Searching crystals that contain tin for a chosen band gap

Here we look for a crystal with a band gap of 2.60 eV, within 0.10 eV, among 10 crystals that contain tin. One candidate at a time is calculated with PBEsol using Quantum ESPRESSO. Before these calculations, the crystal structures had been relaxed with PBE.

Before starting, here is the mean atomic mass of each candidate, which is already known.

```
candidate    structure  mean atomic mass (u)
Ba2RuSnO6       P4/mmm                 59.04
Sn5Se3S2          R-3m                 89.46
Ca2ZrSnO6       P4/mmm                 38.61
SnO2             Fd-3m                 50.24
Ge3SnTe4          Cmmm                105.88
GaCu6Sn          P-6m2                 71.21
Rb2SnCl6         Fm-3m                 55.82
Ba2ZrSnO6        Fm-3m                 58.06
InAuSn2        Heusler                137.30
Ge3SnTe2Se2         Pm                 93.72
```

For crystals that contain tin, earlier results show a common pattern: when the mean atomic mass is higher, the band gap is mostly smaller. Let's use that to pick candidates. Starting with Sn5Se3S2, the calculation yields 0.00 eV. That falls short, so the next candidate is Ca2ZrSnO6, with a lower mean atomic mass of 38.61 u. Its result is 2.54 eV. Here we have found the crystal we wanted, after two runs.